The question here is what pressure brings the density of AlIr (CsCl type) to 13.731 g/cm³, to within 0.040 g/cm³. Calculations with r2SCAN in GPAW answer it. The settings we could run are 0, 4, 8, 12 and 16 GPa. Nothing in between was computed.

Run 1 at 0 GPa comes out at 13.502 g/cm³.

The value so far is too low. Since pressure raises the density, the next run goes to 4 GPa, which gives 13.713 g/cm³.

This one is inside the tolerance, and the search ends with two runs.